Setting the lattice parameter a of Ti2ZnSn (Pmmm) through the pressure

The pressure is sought at which the lattice parameter a of Ti2ZnSn (Pmmm) reaches 2.921 Å, within 0.002 Å. This is answered by calculations with r2SCAN+rVV10 in the unnamed code. Runs are possible only at 0, 1.5, 3, 4.5 and 6 GPa.

A first run at 4.5 GPa gives 2.900 Å. 3 GPa is chosen next. The reason is that the current value is too low and pressure usually shortens the lattice parameters. The run at 3 GPa gives 2.910 Å. The target is placed at about 1.4 GPa by a straight line through the last two runs. The run at 1.5 GPa, the nearest setting, gives 2.921 Å. The tolerance is met, so no further runs are needed.